This study seeks the pressure that brings the lattice parameter c of BiFeO3 (R3m) to 6.745 Å, within 0.020 Å, by means of PBEsol calculations with VASP. Runs could be performed exclusively at 0, 4, 8 and 12 GPa, and no intermediate settings were considered.

An initial calculation at 0 GPa yields 6.898 Å. The current value is too high. As pressure usually shortens the lattice parameters, the appropriate next setting is 4 GPa, for which the calculation returned 6.748 Å. This falls within the tolerance, and the search is accordingly concluded.